For Si5C3 (P-43m), the share of Si replaced by Ge is sought at which the maximum zone-centre vibration frequency equals 647.23 cm⁻¹ to within 4.00 cm⁻¹. The calculations use PET-OMat-S in UPET. Runs may be made at 0, 40, 60, 80 and 100 %. No other settings are possible.

The first run, at 100 %, gives 596.07 cm⁻¹.

Since the first run was made at an extreme setting and returned a value that was too low, the search can continue in one direction only. The next run used 80 % and gave 612.99 cm⁻¹.

The last two runs, joined by a straight line, point to about 40 %. At 40 %, the nearest setting available, the result is 674.72 cm⁻¹.

A linear estimate through the two latest runs gives about 58 %. The run at the nearest setting, 60 %, yields 648.62 cm⁻¹.

Since this is within the tolerance, the search is closed, having taken four runs in total.